Goal: among 14 crystals of three elements, find one whose c-axis thermal expansion coefficient at 300 K is 7.89 ×10⁻⁶/K within 0.80 ×10⁻⁶/K. Method: PBEsol calculations in VASP, one candidate after another.

From earlier calculations, the shear modulus of every candidate is already known:

| candidate | structure | shear modulus (GPa) |
|---|---|---|
| ScPO4 | I4_1/amd | 84.9 |
| Al2NiCu | P-6m2 | 69.0 |
| NaInO2 | R-3m | 58.3 |
| SrAuSb | P6_3/mmc | 31.0 |
| BaMg2P2 | P-3m1 | 39.5 |
| ZrWC2 | P-6m2 | 157.8 |
| ScInO3 | P6_3/mmc | 60.9 |
| MgPb2Se3 | P-3m1 | 28.8 |
| YTlSe2 | R-3m | 26.1 |
| CoCuO2 | R-3m | 70.7 |
| Ca2AsI | R-3m | 21.1 |
| K4CdBi2 | R-3m | 5.4 |
| TaSiAs | P4/nmm | 110.7 |
| Zn2TeSe | R3m | 25.7 |

Among crystals of three elements, a higher shear modulus mostly goes with a smaller c-axis thermal expansion coefficient at 300 K, as earlier results show. We use this to choose among the candidates.

The first calculation is for ZrWC2 and gives 5.56 ×10⁻⁶/K. The result is below the target. The next choice is a crystal with a lower shear modulus: TaSiAs, at 110.7 GPa. It gives 6.70 ×10⁻⁶/K. From the last two results, a straight line points to a shear modulus near 61.5 GPa. ScInO3 is nearest among those left, with 60.9 GPa, and gives 8.07 ×10⁻⁶/K. The result lies within the tolerance around the target, which makes this crystal the answer to the search.